At which share of S replaced by Se does the density of YS (rock salt) reach 5.921 g/cm³, within 0.060 g/cm³? Calculations with LDA in VASP answer this. Calculations can only be carried out at the following settings: 0, 25, 50, 75 and 100 %.

A first run is made at 25 %, and it gives 5.351 g/cm³. The value is below the target. With only one run, the direction is not yet known, so we try 50 % as well and obtain 5.644 g/cm³.

A straight line through the last two runs reaches the target at about 74 %. The nearest available setting is 75 %, which gives 5.923 g/cm³. Since this value lies within the tolerance, no further run is needed.